# Finding a crystal with a given phonon-limited resistivity at 300 K among crystals that contain indium

The aim is to find, among 12 crystals that contain indium, one with a phonon-limited resistivity at 300 K of 8.19 μΩ cm, within a tolerance of 0.70 μΩ cm. The calculations use PBEsol in the unnamed plane-wave code and are done one candidate at a time.

Earlier calculations provide the Fermi velocity for all candidates. They are collected here.

| candidate | mean Fermi velocity (×10⁵ m/s) |
|---|---|
| InAg3 (I4/mmm) | 12.66 |
| In2Au (antifluorite) | 11.40 |
| InAuPd2 (P3m1) | 5.32 |
| Ta3In (P4/mmm) | 3.68 |
| Hf2InC (R3m) | 6.19 |
| InCuPd2 (P3m1) | 5.50 |
| InNiAuSn (P3m1) | 7.63 |
| InAgAu (half-Heusler) | 11.27 |
| InCuAuSb (P3m1) | 9.98 |
| InAg2Sb (P-6m2) | 9.37 |
| InAu3 (I4/mmm) | 10.89 |
| La2InSi (Amm2) | 2.29 |

We rely on a trend seen in earlier results for crystals that contain indium. Those with a higher Fermi velocity mostly have a lower phonon-limited resistivity at 300 K. First we calculate InAu3, which gives 9.92 μΩ cm. Since the result exceeds the target, the next choice is InAgAu, whose Fermi velocity of 11.27 ×10⁵ m/s is higher. It yields 11.22 μΩ cm. Contrary to the rule of thumb, InAgAu takes us further from the target. The Fermi velocity clearly does not decide everything, and we carry on. Since the result exceeds the target, the next choice is In2Au, whose Fermi velocity of 11.40 ×10⁵ m/s is higher. It yields 7.78 μΩ cm. So this is the crystal that was looked for, and no further candidates need to be checked.